## Finding the thickness of a film with (110) faces at which FeSi (CsCl type) reaches a wanted density of states near the Fermi level

This search targets a density of states near the Fermi level of 0.66 states/eV per atom (within 0.02 states/eV per atom) for FeSi (CsCl type), varying the thickness of a film with (110) faces. All runs use r2SCAN in the unnamed plane-wave code. Runs can be performed at 5.8, 9.7, 13.5 and 17.4 Å, but not at any intermediate setting.

We start at 17.4 Å, which gives 0.24 states/eV per atom. A value that is too low at an end setting leaves only one direction open. Moving that way, we try 9.7 Å next and find 0.36 states/eV per atom.

Not far enough yet. Continuing to 5.8 Å gives 0.65 states/eV per atom. The result falls within the tolerance, and no further runs are needed.